**Screening crystals that contain antimony for a given shear modulus**

The aim is to find which of 16 crystals that contain antimony has a shear modulus of 29 GPa, within 1 GPa. The shear modulus is calculated for one candidate at a time, with PET-MAD-S 1.6 in UPET. Earlier calculations give the mean nearest-neighbour distance of every candidate. These values are collected in the table below.

```
candidate    structure  mean nearest-neighbour distance (Å)
Ga3SbAsP          Imm2                               2.4628
AlIn4Sb5           R3m                               2.7787
AlGaTlSb3         P3m1                               2.7021
Ga3InSb2P2        Fmm2                               2.4894
Sn3Sb5            P4mm                               2.8769
Ca4GaSb           R-3m                               3.1147
Ga4GeSb2Se       I-42m                               2.5122
BaSr2Pt3Sb3        R32                               2.9148
Al3Ga2InSb6         Cm                               2.6755
Al2SbAs         Pmn2_1                               2.5173
In5Sb3P2           R3m                               2.6628
Ga2SbAs            R3m                               2.5092
Ga2InSb2As          Cm                               2.5680
Al3In3Sb4N2       P3m1                               2.3481
AlIn3SbAs3        P3m1                               2.6201
AlGa2Sb2P         P3m1                               2.5101
```

For crystals that contain antimony, earlier results link mean nearest-neighbour distance and shear modulus. Those with a larger mean nearest-neighbour distance mostly have a lower shear modulus. This relation guides the choice. Al3Ga2InSb6 is calculated first. The result is 26 GPa. Being below the target, this calls for a candidate with a smaller mean nearest-neighbour distance. Ga2InSb2As, at 2.5680 Å, gives 29 GPa. The target was 29 GPa, and this result lies within the tolerance. This crystal is therefore the one that was sought.